Using SevenNet 0.13.0 with SevenNet-0, we calculate the Debye temperature of 9 crystals that contain aluminium one at a time, until one reaches 381 K within 8 K.

Known values of the volume per atom, taken from earlier calculations, are given for all candidates in the table.

```
candidate    structure  volume per atom (Å³)
Al2Ga3InN6        P3m1                12.019
AlCoNi            P3m1                11.784
La2YAlO6          P2_1                15.242
Al2Ga2Sb3As         Cm                28.295
LaY2AlO6        Cmc2_1                14.153
AlInB2N4          P3m1                 9.365
Al2Co5            R-3m                11.419
YSc2AlO6           R-3                12.086
La2AlRuO6       P4/mmm                11.879
```

Guiding the search is a trend seen earlier in crystals that contain aluminium, whose members with a larger volume per atom mostly show a lower Debye temperature.

First up is YSc2AlO6: 618 K. Above target, so we choose a larger volume per atom. Al2Ga2Sb3As (28.295 Å³) gives 220 K. With the result too low, we turn to La2YAlO6, which has a smaller volume per atom (15.242 Å³). Result: 401 K. In short, no crystal was found for the target of 381 K after three runs. Judging by the results and the search rule, the volume per atom should lie between 15.242 Å³ and 28.295 Å³, and no candidate left untried lies there. The closest so far is La2YAlO6's 401 K.